### Finding the strain along [001] under uniaxial stress that gives FeNi (P4/mmm) a chosen uniaxial stress

The task: find the strain along [001] under uniaxial stress at which FeNi (P4/mmm) has a uniaxial stress of 2.2 GPa, to within 0.5 GPa. We compute with PBEsol in VASP. Only -2.4, -1.2, +1.2 and +2.4 % are available as settings for the runs.

The search begins at +2.4 %, which gives 5.0 GPa. The current result is too high. We use the fact that more stretching needs more tensile stress and choose -1.2 % as the next setting. This run gives -2.4 GPa. A linear estimate puts the target at about +1.0 %. The closest available setting is +1.2 %, which yields 2.4 GPa. We accept this result, since it falls within the tolerance around the target 2.2 GPa. The search ends after three runs.